We have 10 crystals of space group Cmmm that contain oxygen and want one with a volume per atom of 13.45 Å³, allowing 0.20 Å³. Calculations with SevenNet-l3i5 in SevenNet are made for one candidate at a time.

Before any calculation, we already know the mean atomic mass of each candidate, as listed below.

| candidate | mean atomic mass (u) |
|---|---|
| HfTiGe2O8 | 41.63 |
| LaNbO4 | 49.30 |
| TaInS2O2 | 65.31 |
| TaAlO4 | 45.32 |
| Ga4TeSeO4 | 54.95 |
| La3TaO7 | 64.52 |
| BaSrZr2O6 | 50.34 |
| YNbO4 | 40.97 |
| ScNbO4 | 33.64 |
| Ba3HfSn2O9 | 64.79 |

Earlier results for crystals of space group Cmmm that contain oxygen show that those with a higher mean atomic mass mostly have a larger volume per atom. We use this to guide the choice.

Our first candidate, Ba3HfSn2O9, has a volume per atom of 14.73 Å³. The value lies above the target. Moving to a lower mean atomic mass, we calculate Ga4TeSeO4, whose mean atomic mass is 54.95 u, and get 13.52 Å³. The search is finished, since this crystal comes close enough to 13.45 Å³. It took two runs.